### Screening crystals of space group I4/mmm that contain gallium for a target minimum optical phonon frequency

Among 9 crystals of space group I4/mmm that contain gallium, I look for one with a minimum optical phonon frequency of 87.55 cm⁻¹, within 1.00 cm⁻¹, calculating one candidate at a time with PBEsol in GPAW 26.7.0.

Earlier calculations give the volume per atom for each candidate, listed below.

<table>
<tr><th>candidate</th><th>volume per atom (Å³)</th></tr>
<tr><td>Ga3W</td><td>15.1</td></tr>
<tr><td>ScGa4Mo2</td><td>16.0</td></tr>
<tr><td>V2Ga</td><td>13.6</td></tr>
<tr><td>BaLi2Ga2</td><td>23.4</td></tr>
<tr><td>TaGa3</td><td>15.6</td></tr>
<tr><td>Ga3SbS4</td><td>19.2</td></tr>
<tr><td>NbGa3</td><td>15.5</td></tr>
<tr><td>SrLi2Ga2</td><td>21.7</td></tr>
<tr><td>Al2Ga</td><td>16.6</td></tr>
</table>

I let earlier results for crystals of space group I4/mmm that contain gallium guide the choice. In those, the minimum optical phonon frequency is mostly lower where the volume per atom is larger.

I start with SrLi2Ga2, which gives 72.39 cm⁻¹. Too low, so I move to a smaller volume per atom. Ga3SbS4 has 19.2 Å³ and comes out at 68.94 cm⁻¹. With Ga3SbS4, the result gets worse instead of better, so the volume per atom does not settle everything. Since the result lies below the target, I pick Al2Ga, whose volume per atom is smaller at 16.6 Å³. It gives 88.18 cm⁻¹. This meets the target 87.55 cm⁻¹ within the tolerance, and the search ends with this crystal.